Among 9 crystals of space group Cmmm that contain palladium, which one has a formation energy of -0.77 eV/atom (within 0.03 eV/atom)? We compute candidates singly with PET-OMAD-S in UPET.

From earlier calculations we already know the mean nearest-neighbour distance of every candidate. The table collects these values.

```
candidate   mean nearest-neighbour distance (Å)
Cu2AuPdSn2                                 2.65
YGa2Pd                                     2.63
MgPd3                                      2.72
SrCaPd4P4                                  2.49
PdPt3                                      2.75
CaZrPd2Pb                                  2.81
Au7Pd                                      2.84
LaGa2Pd                                    2.69
AuPd3                                      2.78
```

Among crystals of space group Cmmm that contain palladium, a larger mean nearest-neighbour distance mostly goes with a higher formation energy, according to earlier results. This guides our choice of candidates. First we compute SrCaPd4P4 and find a formation energy of -0.91 eV/atom. That is too low, so we take a crystal with a larger mean nearest-neighbour distance: Cu2AuPdSn2, with 2.65 Å. It gives -0.20 eV/atom. The value lies above the target, so the next candidate has a smaller mean nearest-neighbour distance: YGa2Pd at 2.63 Å, giving -0.77 eV/atom. That matches the target -0.77 eV/atom within the tolerance, and the search stops at this crystal after three runs.